### Which of the crystals that contain chlorine has the wanted band gap

Which of 13 crystals that contain chlorine has a band gap of 1.825 eV, within 0.200 eV? We calculate the band gap for one candidate at a time with r2SCAN+D3(BJ) in GPAW.

Each candidate's formation energy, taken from earlier calculations:

| candidate | formation energy (eV/atom) |
|---|---|
| Rb2CaH2Cl2 (P4/mmm) | -1.4974 |
| Cd3Bi2S2Cl8 (C2/m) | -1.1085 |
| Be2BrCl3 (Cm) | -1.5661 |
| VI2Cl2 (Cmmm) | -1.1096 |
| BiSeCl (Pnma) | -0.7999 |
| LiCl (rock salt) | -2.1296 |
| CaMg2Cl6 (C2/m) | -2.3889 |
| RbKSeBr3Cl3 (R3m) | -1.2979 |
| BiSCl (Pnma) | -0.8574 |
| MgZnCl4 (P-4m2) | -1.7501 |
| ScAlCl6 (R3) | -2.1538 |
| ZnCd2Cl6 (P-3m1) | -1.3775 |
| S3Cl2 (P2_1/c) | -0.1923 |

In crystals that contain chlorine, a higher formation energy tends to come with a smaller band gap. Earlier results show this, and it steers the next pick.

1. Starting with Rb2CaH2Cl2, we obtain 4.206 eV.
2. This lies above the target. We move to a higher formation energy and pick BiSeCl (-0.7999 eV/atom). It gives 1.955 eV.

So this crystal is the one. The search took two runs.